Tuning the transverse strain of HfSe2 (CdI2 type) by strain along [1-100] under uniaxial stress

Which strain along [1-100] under uniaxial stress gives HfSe2 (CdI2 type) a transverse strain of -0.162 % within 0.030 %? Calculations with vdW-DF3-opt1 in Quantum ESPRESSO 7.5 answer this. The accessible settings are limited to -1.6, -0.8, +0.8 and +1.6 %.

Starting from -1.6 % gives 0.290 %. The search moves to -0.8 %, because the value is too high and a crystal that is stretched in one direction usually shrinks across it. The result there is 0.140 %. The last two runs, joined by a straight line, point to about +0.81 %. At +0.8 %, the nearest setting available, the result is -0.149 %. The tolerance is met, and the search concludes.